Finding the isotropic strain that gives ZnO (wurtzite) its wanted width of the top valence band

Calculations with LDA in the unnamed code tell us at which isotropic strain the width of the top valence band of ZnO (wurtzite) equals 2.01 eV within 0.01 eV. Only the settings -3, -2.4, -1.8, -1.2 and 0 % are available for a run, and the search stays within them.

Starting at 0 %, we find 1.93 eV. The search starts at the end of the available range, but the value there is too low. As a result, every remaining candidate lies on one side, and -1.2 % comes next. It yields 2.02 eV. That is close enough to the target of 2.01 eV, and the search ends here. Exactly 2.01 eV would correspond to about -1.067 %, interpolating between the runs.